We look for the strain along [001] under uniaxial stress that brings the density of C (diamond) to 3.42 g/cm³, with a tolerance of 0.01 g/cm³. Each run uses PBE in Quantum ESPRESSO. Only the settings 0, +1.5, +3 and +4.5 % are available for runs.

At 0 %, the first calculation yields 3.50 g/cm³. The current value is too high. From physics we know that stretching a crystal usually lowers its density, so +1.5 % is the sensible next choice. It yields 3.46 g/cm³.

Drawing a straight line through the last two results puts the target near +3.0 %. The run at +3 %, the nearest setting, gives 3.42 g/cm³. With this result the search is complete.